### A target bulk modulus among crystals with the zinc-blende structure

The task: find, among 10 crystals with the zinc-blende structure, a crystal whose bulk modulus is 50 GPa within 2 GPa. We run PET-OMat-S+D3(BJ) in UPET 0.3.1, one candidate at a time.

We already have the formation energy for all candidates from earlier calculations. Here they are.

```
candidate  formation energy (eV/atom)
HgS                           −0.1940
GaAs                          −0.2899
ZnSe                          −0.6573
InSb                          −0.0305
CdS                           −0.6841
HgTe                          −0.0860
GaP                           −0.4047
GaSb                          −0.0872
AlN                           −1.5352
InAs                          −0.1662
```

Earlier results for crystals with the zinc-blende structure show that those with a higher formation energy mostly have a lower bulk modulus. We use this to choose the next candidate.

The first calculation, for InSb, gives a bulk modulus of 39 GPa. Too low. We move to a lower formation energy and take InAs, with −0.1662 eV/atom, which gives 54 GPa. Drawing a line through the last two points, the target sits near a formation energy of −0.1300 eV/atom. GaSb comes closest with −0.0872 eV/atom and gives 49 GPa. That is close enough to 50 GPa. This crystal is the answer, and the search took three runs.